Ni3PdSiGe (Pmma): adjusting the pressure to obtain a set volume per atom

I wanted to know at which pressure the volume per atom of Ni3PdSiGe (Pmma) would come to 12.393 Å³, within 0.020 Å³. This was worked out with PBE calculations in VASP 6.6.1. We were able to run the calculations at 0, 1.5, 3, 4.5 and 6 GPa and at no other settings.

I started at 0 GPa, which gave 12.612 Å³. At this point the value was too high. From physics, pressure lowers the volume per atom. Following this, 1.5 GPa was run next and gave 12.503 Å³. A linear estimate based on the last two runs gave about 3.0 GPa. The run at the nearest available setting, 3 GPa, gave 12.400 Å³. Since this lay within the tolerance, no further runs were needed, and three runs had been made in total.